**Finding the share of Cs replaced by Rb that gives CsI (CsCl type) a chosen lattice parameter a**

At which share of Cs replaced by Rb does the lattice parameter a of CsI (CsCl type) reach 4.4141 Å, within 0.0080 Å? Calculations with PBEsol in VASP 6.6.1 answer this. The choice is limited to 0, 33.3, 66.7 and 100 %, since these are the only settings at which runs can be made.

The search starts at 0 %, with a result of 4.5130 Å. The search began at the edge of the available settings, where the result came out too high. This leaves one direction open, and the run with 66.7 % gives 4.4139 Å. This meets the target of 4.4141 Å within the tolerance, and no further runs are needed. An interpolation between the runs places the exact value of 4.4141 Å at about 66.6 %.